The question is which of 8 crystals of space group C2 has an effective hole mass of 3.06 mₑ, within 0.06 mₑ. I calculated the effective hole mass with r2SCAN in the unnamed plane-wave code, one candidate at a time.

Here is the band gap for each candidate, taken from earlier calculations:

```
candidate     band gap (eV)
Cd6TeS5                1.29
ZnAu2SiSe2S2           1.02
LuScSi2O7              5.27
ZnAg2SiSe2S2           1.25
Cs2Ag2SiGeO6           2.00
NaCuH2S2               2.72
ZnCu2SiSe2S2           1.24
AlGa2Ag3Se6            0.64
```

Earlier results for crystals of space group C2 show that a larger band gap mostly goes with a larger effective hole mass, so that's a useful guide for picking the next candidate. Starting with ZnAu2SiSe2S2, the calculated effective hole mass is 0.78 mₑ. That's below the target. Next is LuScSi2O7, whose band gap is larger at 5.27 eV, and it gives 3.10 mₑ. It's within the tolerance, so this is the one. Total: two runs.